Screening crystals of four elements for a target band gap

The question is which of 12 crystals of four elements has a band gap of 2.022 eV, within 0.100 eV. We calculate the band gap with HSE06@PBE in GPAW, one candidate at a time. Before these calculations, the structures had already been relaxed with PBE.

The candidates and their known mean atomic mass are listed in the table.

| candidate | mean atomic mass (u) |
|---|---|
| Ta3NbAs4O20 (Pm) | 45 |
| Zn2Be2SeS3 (P3m1) | 40 |
| Si2SnCO8 (C2) | 26 |
| Ag5PS4Cl2 (Amm2) | 64 |
| Mg3Zn2CdTe6 (P3m1) | 90 |
| AlGaIn2N4 (Fmm2) | 48 |
| SrZrAl6O12 (C2) | 27 |
| LaNbGe2O6 (Amm2) | 47 |
| Ga5InAs3P3 (P31m) | 65 |
| GaBPN (P3m1) | 31 |
| YGaInN3 (Imm2) | 53 |
| YAl3In4N8 (Cm) | 46 |

Earlier results for crystals of four elements show that those with a higher mean atomic mass mostly have a smaller band gap. We use this to guide the choice of candidates. A first run for YGaInN3 yields 1.349 eV. The target lies higher, so we went to a crystal with a lower mean atomic mass: Ta3NbAs4O20, at 45 u, which gives 4.653 eV. A linear estimate from the two most recent results gives a mean atomic mass of about 51 u. The nearest remaining crystal is AlGaIn2N4, with 48 u, and it gives 1.716 eV. Too low. We therefore moved to a lower mean atomic mass and took YAl3In4N8, with 46 u. It yields 1.855 eV. The search has ended without a match. Taken together, the results so far and the rule that guided the search place the wanted crystal at mean atomic mass between 45 u and 46 u, but none of the untried candidates falls in that range. The nearest result came from YAl3In4N8, at 1.855 eV.